Finding the biaxial strain in the (10-10) plane that gives SrAuAs (P6_3/mmc) a target in-plane stress

At which biaxial strain in the (10-10) plane does the in-plane stress of SrAuAs (P6_3/mmc) come to -3.5 GPa, within 0.3 GPa? This was determined from PBE calculations in the unnamed code. Runs can only be performed at the following settings: -3, -1.5, +1.5 and +3 %.

At -1.5 %, a value of -1.6 GPa is obtained. The value so far is too high. Since more stretching needs more tensile stress, the next run uses -3 %, which gives -3.5 GPa. The target of -3.5 GPa is thus met within tolerance, and the search stops here.